Question: at which biaxial strain in the (001) plane does the density of BaAl4 (I4/mmm) reach 3.56 g/cm³, within 0.01 g/cm³? Answered by calculations with SCAN in VASP. Runs can be made only at -1.5, -0.75, 0, +0.75 and +1.5 %.

Starting at 0 %: 3.48 g/cm³. Result so far: too low. Known relation: stretching a crystal usually lowers its density. Next setting accordingly: -1.5 %. Value: 3.56 g/cm³. That meets the target of 3.56 g/cm³ within the tolerance, so no further run is needed.